The mean nearest-neighbour distance of GeSnN2 (I-42d) depends on the pressure. Target: 2.04 Å, tolerance 0.01 Å. Each run is a PBE calculation in CP2K 2026.2. Results can be obtained only for 0, 4, 8 and 16 GPa.

The first run is at 0 GPa. It gives 2.07 Å. It is known that pressure usually brings the atoms closer together. The value is too high, so 4 GPa is the next setting. It gives 2.06 Å.

The last step went the right way but not far enough. Next is 8 GPa, further on. It gives 2.04 Å. The result is close enough to 2.04 Å. The search ends here, after three runs.